### Finding the share of In replaced by Al that gives In2O3 (C2/m) the right band gap

The aim here is to find the share of In replaced by Al at which the band gap of In2O3 (C2/m) reaches 5.04 eV, within 0.20 eV. Calculations with mBJ in VASP provide the answer. All values refer to crystal structures that were relaxed beforehand with r2SCAN. Because runs can only be performed at 0, 25, 50, 75 and 100 %, the question comes down to choosing among these settings.

A first calculation at 0 % yields 2.88 eV. The search began at the edge of the range, where the result turned out too low. That narrowed the options to settings on one side only, and the following run, with 50 %, gives 4.51 eV.

A linear estimate from the last two runs points to roughly 66 %, so the next run uses the nearest available setting, 75 %, and yields 5.15 eV. The result sits close enough to the target to count as a hit, and the search finishes after three runs.